AlN (rock salt): the thickness of a film with (001) faces that gives a band gap of 4.240 eV within 0.004 eV is sought. Each run uses HSE06 in VASP 6.6.1. These calculations start from structures relaxed with PBEsol. We can compute at 6.1, 8.1, 10.1 and 12.2 Å, and at no setting in between.

Run 1: 12.2 Å, result 4.324 eV. Run one sat at the edge of the available settings and came out too high. With one side left to search, 10.1 Å is next. Result: 4.321 eV. Continuing past the last setting, 6.1 Å gives 4.242 eV. That meets the target of 4.240 eV within tolerance. Search closed after three runs.